### Which of the crystals that contain germanium has the wanted density

Goal: a density of 4.96 g/cm³, within 0.20 g/cm³. Candidates: 14 crystals that contain germanium. Method: PBE in Quantum ESPRESSO, one candidate per run.

The candidates and their known mean atomic mass are listed here.

| candidate | structure | mean atomic mass (u) |
|---|---|---|
| K2GeBr6 | Fm-3m | 70 |
| SiGeSn2N4 | Pma2 | 49 |
| FeGe | P2_13 | 64 |
| Mn6SiGe | P4/mmm | 54 |
| Ni2PtSi4Ge | P2/m | 62 |
| Ge5Sn3 | P3m1 | 90 |
| SiGe2Pb3 | P3m1 | 132 |
| NiPd3Si2Ge2 | Pm | 72 |
| SiGeSn2O8 | C2/m | 39 |
| Ta3MoSi4Ge4 | I4mm | 87 |
| PdIrGe2 | Pmc2_1 | 111 |
| Si6GeSnO16 | Fmmm | 26 |
| Hf5GeN8 | I-4 | 77 |
| SiGeO4 | Pc | 27 |

We choose by mean atomic mass. For crystals that contain germanium, a higher mean atomic mass has mostly gone with a higher density.

We begin with Mn6SiGe and get 7.56 g/cm³.

This is too high, so we need a lower mean atomic mass. Si6GeSnO16 has 26 u. Its result is 4.85 g/cm³.

The result for Si6GeSnO16 is 4.85 g/cm³. This meets the target of 4.96 g/cm³. The search took two runs.